Calculations with PBE in GPAW 26.7.0 are used to find at which biaxial strain in its plane the mean nearest-neighbour distance of Sb2Te2Se (single layer) comes to 2.9747 Å, within 0.0010 Å. The available settings are 0, +0.5, +1 and +2 %. No other settings can be run.

At 0 %, the first run gives 2.9701 Å.
The current result is too low. It is known that stretching a crystal usually moves its atoms apart. This points to +1 %, which gives 2.9798 Å.
A linear estimate from the last two runs puts the target near +0.47 %. We run at +0.5 %, the closest setting, and get 2.9749 Å.
This lies within the tolerance. The search stops here, after three runs.